Task: among 9 crystals of three elements, find one with a band gap of 4.53 eV to within 0.08 eV. Candidates are calculated one after another with PBE+D3 in GPAW 26.7.0. Structures come from an earlier relaxation with PBE. For guidance, the mean atomic mass of each candidate, already known:

| candidate | structure | mean atomic mass (u) |
|---|---|---|
| GaIn3P4 | P-43m | 67.3 |
| CuAgCl2 | P3m1 | 60.6 |
| ZnCdTe2 | P3m1 | 108.2 |
| MgSiP2 | I-42d | 28.6 |
| In2SbP3 | P-6m2 | 74.1 |
| Ga3InP4 | Pm | 56.0 |
| SiGeO4 | P2_1/c | 27.5 |
| Si2GeO6 | C222 | 25.0 |
| AlInAs2 | R3m | 72.9 |

Earlier work on crystals of three elements suggests a rule of thumb: where the mean atomic mass is higher, the band gap is mostly smaller. We follow it here.

We started with In2SbP3. Its band gap comes out at 0.00 eV. Below target. Next is Si2GeO6, with a lower mean atomic mass (25.0 u). Result: 4.49 eV. So this crystal is the one the search was after. Done after two runs.